### Reaching a chosen elastic constant C11 in AlGa2N3 (I-4m2) by adjusting the biaxial strain in the (001) plane

We determine the biaxial strain in the (001) plane at which the elastic constant C11 of AlGa2N3 (I-4m2) reaches 365 GPa within 1 GPa, using PBEsol calculations in Quantum ESPRESSO. Runs are available at -1, -0.5, 0, +0.5 and +1 % and at no intermediate values.

We start at 0 % and obtain 376 GPa. This is too high, and one run does not indicate the direction, so a second run at +0.5 % follows. It gives 370 GPa.

Linear estimation from the last two points suggests about +0.92 %, so +1 % is run next, yielding 364 GPa. Since this matches the target of 365 GPa within the tolerance, no further runs are needed.